Among 16 crystals that contain nickel, we look for a mean nearest-neighbour distance of 2.395 Å within 0.030 Å, calculating one candidate after another with MACE-MPA-0 in MACE 0.3.16.

The following table gives the known mean atomic mass for all candidates.

```
candidate	mean atomic mass (u)
CoNiSeS (P3m1)	57.16
CoNi3Si2 (P2_1/m)	48.53
NiRu2 (fluorite)	86.94
Co2NiPdSi8 (C2/m)	42.30
LaMn2Ni3 (P6/mmm)	70.81
Co3Ni2Pd5 (Cmmm)	82.63
Ni5S8 (C2/m)	42.30
Sr3Ni2O5 (Immm)	46.02
Ni3PbC (Pm-3m)	79.06
CoNi2B3 (Cmcm)	34.79
Ni4SiGeO8 (F-43m)	33.11
Ni3Pt (Fm-3m)	92.79
TiAlNi4 (F-43m)	51.60
In8NiAu (C222)	117.42
NiCu (Fdd2)	61.12
LiNi8 (I4/mmm)	52.94
```

Candidates are chosen using a trend seen in earlier results for crystals that contain nickel. Those with a higher mean atomic mass mostly show a larger mean nearest-neighbour distance.

The calculation for NiRu2, the first candidate, yields a mean nearest-neighbour distance of 2.432 Å.

Too high. The next choice is Co3Ni2Pd5, whose mean atomic mass of 82.63 u is lower, and its result is 2.645 Å.

Co3Ni2Pd5 did not follow the expected trend: its result lies further from the target. Other factors besides the mean atomic mass matter, and the search continues. To bring the value down, the next candidate has a lower mean atomic mass. This is CoNiSeS at 57.16 u, giving 2.393 Å.

The result is close enough to 2.395 Å, and this crystal completes the search.